This section looks for a mean nearest-neighbour distance of 2.486 Å among 10 crystals of two elements, with a tolerance of 0.040 Å. Calculations use CHGNet 0.3.0 in the chgnet package and are done one by one. Known values of the mean atomic mass for all candidates:

```
candidate           mean atomic mass (u)
MnN (wurtzite)                        34
FeCo3 (Cu3Au type)                    58
SiC (P6_3mc)                          20
Na3N (P6_3/mmc)                       21
FePd3 (Cu3Au type)                    94
WPb2 (P6_422)                        199
Si3Ge2 (Cm)                           46
Au3Pd (P-6m2)                        174
AuSn (NiAs type)                     158
InP (Pa-3)                            73
```

In earlier results for crystals of two elements, mean atomic mass and mean nearest-neighbour distance mostly rise together. We pick candidates with this in mind. We start with Si3Ge2, which gives 2.390 Å. Too low. Next is FeCo3, whose mean atomic mass is higher at 58 u. The result is 2.496 Å. This crystal is the one that was looked for.